Searching films that contain strontium for a target surface energy

Which of 8 films that contain strontium has a surface energy of 1.45 J/m², to within 0.04 J/m²? We calculate the surface energy one candidate at a time with PET-MAD-S 1.6 in UPET.

The table below lists the mean nearest-neighbour distance of each candidate, taken from earlier calculations.

| candidate | crystal structure | film | mean nearest-neighbour distance (Å) |
|---|---|---|---|
| SrHfN2(11-20) | R-3m | 9.9 Å | 2.193 |
| SrTe2(001) | Pa-3 | 11.9 Å | 2.936 |
| SrGeF6(110) | Fm-3m | 8.9 Å | 1.868 |
| SrB6(110) | Pm-3m | 11.9 Å | 1.868 |
| Sr2PdO3(100) | Immm | 3.6 Å | 2.141 |
| SrAlGe(11-20) | P-6m2 | 4.3 Å | 2.738 |
| SrHfB2C2(11-20) | P-3m1 | 7.4 Å | 1.975 |
| BaSrF4(100) | P4/nmm | 4.2 Å | 2.443 |

In earlier results for films that contain strontium, a larger mean nearest-neighbour distance usually came with a lower surface energy. The search makes use of this. The first candidate is SrB6(110), and its surface energy comes out as 3.25 J/m². We need a lower value, so we choose BaSrF4(100) with its larger mean nearest-neighbour distance of 2.443 Å. It gives 0.53 J/m². A straight line through the last two results puts the target at a mean nearest-neighbour distance of about 2.249 Å. Of the crystals left, SrHfN2(11-20) comes nearest, at 2.193 Å, and gives 1.47 J/m². This crystal meets the target of 1.45 J/m², so the search stops after three runs.